**ZrHfO4 (Pc): adjusting biaxial strain in the (001) plane to reach a chosen strain normal to the plane**

Task for ZrHfO4 (Pc): tune the biaxial strain in the (001) plane until the strain normal to the plane hits 1.65 %, within 0.30 %. All runs use PBE in VASP. We can run the calculations only at -3, -1.5, +1.5 and +3 %.

First run at +3 %: -2.40 %.

The current value is too low. Because a crystal that is stretched in a plane usually gets thinner across it, the search continues with -1.5 % and gets 1.45 %.

That is within the tolerance. The search takes two runs in total.